In this exercise, we search 14 crystals that contain lead for one with a Young's modulus of 171.91 GPa, to within 6.00 GPa. Each candidate is calculated separately with SevenNet-l3i5 in SevenNet.

From earlier calculations we already know the volume per atom of every candidate. Here they are:

| candidate | volume per atom (Å³) |
|---|---|
| SrZrSnPbO6 (Pm) | 14.604 |
| CdPbO3 (R32) | 14.630 |
| ZrHfPb2O6 (Cm) | 14.965 |
| Si3Pb4C (P3m1) | 28.668 |
| LaAlPbO4 (I4mm) | 13.336 |
| MgCdPb2As4 (I-4) | 30.508 |
| RuPbO4 (Cmmm) | 13.004 |
| SiGe2PbO8 (P2) | 10.229 |
| Sn3PbSeS3 (Imma) | 26.166 |
| NbAlPb2O6 (P4/mmm) | 12.694 |
| SiGeSnPbO8 (P2) | 10.939 |
| Sn3PbTe4 (Pm-3m) | 33.591 |
| SnPbTe2 (P4/mmm) | 34.229 |
| Pb3SeS2 (I4/mmm) | 28.103 |

Earlier results for crystals that contain lead show that those with a larger volume per atom mostly have a lower Young's modulus. We use this to guide the choice.

First we calculate ZrHfPb2O6 and obtain 137.99 GPa. The result is below the target. We therefore pick a crystal with a smaller volume per atom, SiGe2PbO8 (10.229 Å³), and get 173.29 GPa. We are within the tolerance now, so the search stops here with this crystal after two runs.